To find the biaxial strain in the (001) plane that brings the volume per atom of Li2CN2 (I4/mmm) to 11.59 Å³ (within 0.02 Å³), I ran a series of r2SCAN calculations with VASP 6.6.1. The settings available are -1, -0.5, 0, +0.5 and +1 %. No other values can be run.

A first calculation at 0 % comes out at 11.68 Å³. The value so far is too high. Since stretching a crystal usually gives it more volume, the next setting to try is -1 %, and that gives 11.52 Å³.

A linear estimate from the last two runs says about -0.56 %. So the next run is at -0.5 %, the nearest available, giving 11.60 Å³. That is within the tolerance, so the search stops here.